The aim is a density of 4.520 g/cm³ (tolerance 0.010 g/cm³) for ZrSiO4 (I4_1/amd), to be reached by adjusting the biaxial strain in the (001) plane. All runs are carried out with LAMMPS at the rigid-ion Morse level. No settings other than -1, 0, +1 and +2 % are available for runs.

At 0 %, a value of 4.647 g/cm³ is obtained. The current value being too high, the next setting is taken on the side indicated by the fact that stretching a crystal usually lowers its density. At +1 %, 4.582 g/cm³ is found. On a straight line through the last two results the target lies near +2.0 %. This is approximated by +2 %, which gives 4.517 g/cm³. Agreement with the target within the tolerance is reached, and the search is closed, three runs having been made.